Crystals of space group R3m: a search by band gap

The task is to find, among 14 crystals of space group R3m, a crystal whose band gap is 1.5 eV within 0.1 eV. I run LAK in VASP for one candidate after another. All calculations start from structures relaxed with another method, PBE. The following table gives the known mean atomic mass of every candidate.

| candidate | mean atomic mass (u) |
|---|---|
| CsRbCl2O6 | 38.53 |
| SnPbBiSb | 164.16 |
| Y2Sc4AlN7 | 34.48 |
| Cd5Hg3SeS7 | 91.70 |
| Y2Sc4GaN7 | 37.53 |
| Pd5SnBi | 122.83 |
| TiNbCN | 41.70 |
| Ga4InAs5 | 76.83 |
| GaIn4Sb2As3 | 99.73 |
| Si7Sn | 39.41 |
| HfSi4C5 | 35.09 |
| Y2Sc4InN7 | 40.75 |
| AlInAsP | 61.92 |
| B2SbAs | 54.58 |

For crystals of space group R3m, a higher mean atomic mass has mostly gone with a smaller band gap in earlier results, and this guides my choice.

I begin the search with SnPbBiSb and obtain 0.0 eV. I need a higher value, so I go to a crystal with a lower mean atomic mass. For GaIn4Sb2As3, with 99.73 u, I get 0.0 eV. Too low. The next candidate should have a lower mean atomic mass, so I pick AlInAsP (61.92 u), which gives 1.5 eV. This is the crystal I was looking for, so the search ends after three runs.